Calculations with G0W0@PBE in VASP 6.6.1, made for one candidate at a time, are used to identify which of 11 crystals with the rock-salt structure has a band gap of 3.9 eV, within 0.2 eV. For the relaxation of the structures, which was done first, r2SCAN was used. The mean atomic mass is already known for every candidate and is listed below.

```
candidate  mean atomic mass (u)
RbCl                       60.5
SrS                        59.8
CaSe                       59.5
YS                         60.5
KCl                        37.3
CsCl                       84.2
LiCl                       21.2
BaS                        84.7
CsI                       129.9
NaCl                       29.2
CsBr                      106.4
```

Earlier results for crystals with the rock-salt structure show that those with a higher mean atomic mass mostly have a smaller band gap, and this guides the choice.

For the first candidate, YS, the band gap comes out as 0.0 eV. Because the last result is too low, LiCl is chosen next for its lower mean atomic mass, 21.2 u. It yields 9.0 eV. A linear estimate puts the target at a mean atomic mass of about 43.5 u. Of the remaining crystals, KCl is nearest, at 37.3 u, and it yields 8.0 eV. Too high a result leads to SrS, a candidate with a higher mean atomic mass (59.8 u). The calculation gives 4.0 eV. The result matches the target of 3.9 eV within the tolerance, so this is the crystal that was looked for.